The question: which of 11 films that contain lutetium has an ionisation energy of 6.681 eV, within 0.100 eV? The ionisation energy is calculated with PBE in Quantum ESPRESSO, one candidate at a time. The following table lists the band gap of the candidates. All values come from earlier calculations.

| candidate | crystal structure | film | band gap (eV) |
|---|---|---|---|
| LuYV2O8(100) | I-4m2 | 7.1 Å | 3.07 |
| LuN(001) | rock salt | 11.9 Å | 0.28 |
| LaLuO3(010) | P2_1/m | 5.6 Å | 2.46 |
| LuYO3(11-20) | P-3m1 | 3.6 Å | 2.73 |
| LaLu2ScO6(11-20) | – | 8 Å, Sc at the surface | 2.68 |
| LuAlO3(11-20) | R3c | 7.9 Å | 3.65 |
| LaLu2YO6(11-20) | – | 8 Å, Y at the surface | 2.64 |
| Lu2YSc3In3N9(010) | – | 7 Å, Lu at the surface | 1.19 |
| Lu2Sc4Al3N9(10-10) | – | 8 Å, Lu at the surface | 0.50 |
| La3LuO6(11-20) | P3m1 | 7.7 Å | 2.79 |
| Lu2Sc3N5(010) | Immm | 9.2 Å | 0.18 |

We know something from earlier results. In films that contain lutetium, the ionisation energy is mostly higher when the band gap is larger. The search uses this. We start with LuYV2O8(100). The result is 7.369 eV. Too high. The next choice is LaLuO3(010), whose band gap is smaller, at 2.46 eV. Its result is 3.876 eV. The linear estimate from the last two results is a band gap of about 2.95 eV. Among the remaining candidates, La3LuO6(11-20) is nearest, with 2.79 eV. The result is 4.110 eV. The search ends here without a match. From the results so far and the rule that guided the search, the wanted crystal should have a band gap between 2.79 eV and 3.07 eV. None of the untried candidates has a band gap in that range. The closest result was that of LuYV2O8(100), at 7.369 eV.